Finding the biaxial strain in the (0001) plane at which Ge7Sn (P3m1) has the required density

Calculations with LDA in the unnamed plane-wave code serve to determine the biaxial strain in the (0001) plane at which Ge7Sn (P3m1) reaches a density of 5.26 g/cm³, within 0.01 g/cm³. The accessible settings are limited to 0, +1, +2 and +3 %, and no intermediate values can be run.

A first run at 0 % yields 5.52 g/cm³. So far the result is too high, and stretching a crystal usually lowers its density. This points to +1 % as the next setting, which yields 5.44 g/cm³. The last two runs, joined by a straight line, put the target near +3.3 %. +3 % is the closest available setting and gives 5.26 g/cm³. This is within the tolerance of the target, and the search ends.